Using Quantum ESPRESSO with PBEsol, we searched for the share of Hf replaced by W that brought the lattice parameter a of Hf5C2N3 (C2/m) to 10.657 Å, within a tolerance of 0.005 Å. Only the settings 0, 6.67, 10 and 20 % were available for the calculations.

The starting point was 20 %, with a result of 10.554 Å.

With the first result too low at an end of the available range, all remaining candidates lay on a single side. 10 % was tried next and gave 10.616 Å.

Continuing in the same direction beyond the last setting, a run at 6.67 % gave 10.634 Å.

A linear estimate from the last two runs placed the target near 2.4 %. The run at 0 %, the closest available setting, yielded 10.659 Å.

This value fell within the tolerance, so the search was concluded after four runs.